### Screening crystals of space group P-4m2 by Debye temperature

We have been working through 13 crystals of space group P-4m2 to find one with a Debye temperature of 327.82 K, within 10.00 K, by calculating the Debye temperature of each candidate in turn with MACE-MPA-0 in MACE. The following table lists the candidates together with their mean atomic mass, known in advance.

```
candidate	mean atomic mass (u)
MgZn2CdTe4	97
Mg3CdCu8	58
InAuSb2	139
FeCo3Pt4	127
Cd2SeO	80
TaNb2Co8Mo	78
Hf4Si2GeSnO16	51
Mn2Co3Ni3	58
Si2GeSn	62
Ga2PN	46
WSiC2	59
MnCo3Ni3Pt	75
Ga3CuAs2Se2	73
```

For crystals of space group P-4m2, previous results indicate that the Debye temperature tends to be lower where the mean atomic mass is higher, and the choice of the next candidate followed this trend.

A first calculation, for Si2GeSn, yielded a Debye temperature of 306.60 K.

Since the value lay below the target, the next candidate was Mg3CdCu8, which has a lower mean atomic mass of 58 u, and its calculation returned 333.12 K.

With this result the sought crystal had been found, and no further candidates were examined.